Among 11 gallium-doped crystals, we seek a crystal whose substitution energy equals -0.807 eV to within 0.200 eV. Candidates are calculated one after the other with MACE-MPA-0, using MACE. Earlier calculations provide the change in volume per atom for all candidates. These values are collected below.

```
candidate  crystal structure                                                              defect  change in volume (%)
Al2O3                   C2/m                                          Ga-doped, cell of 30 atoms                 0.840
CoNi3Si8               Pm-3m                                          Ga-doped, cell of 24 atoms                 0.670
Mn3Ge               P6_3/mmc                                          Ga-doped, cell of 24 atoms                 0.703
TaAlB4                  Pmmm                                          Ga-doped, cell of 24 atoms                 1.893
MgZnO2                  R-3m  Ga-doped, +1% biaxial strain in the (0001) plane, cell of 28 atoms                 0.531
AlCo               CsCl type                                          Ga-doped, cell of 32 atoms                 0.195
Nb3In                  Pm-3n                                          Ga-doped, cell of 32 atoms                -1.061
Y2Si2O7                 C2/m                                          Ga-doped, cell of 33 atoms                 2.540
Al2Ru                 P4/mmm                                          Ga-doped, cell of 24 atoms                 0.149
Zn2SiO4                I-42d                                          Ga-doped, cell of 28 atoms                 2.282
Nb3Pb                  Pm-3n                                          Ga-doped, cell of 32 atoms                -1.195
```

Among gallium-doped crystals, a larger change in volume per atom has mostly gone with a higher substitution energy in earlier results, and the choice is made accordingly.

Ga-doped Mn3Ge is calculated first and gives 0.153 eV.

The value lies above the target. Choosing a smaller change in volume per atom, the next candidate is Ga-doped Al2Ru at 0.149 %, giving 0.302 eV.

The rule of thumb fails for Ga-doped Al2Ru, whose result moved away from the target. Factors other than the change in volume per atom evidently contribute, and further candidates are examined. Since the value is too high, the search moves to a smaller change in volume per atom and takes Ga-doped Nb3In (-1.061 %), which yields -0.818 eV.

The crystal thus meets the target of -0.807 eV, and no further candidate is examined.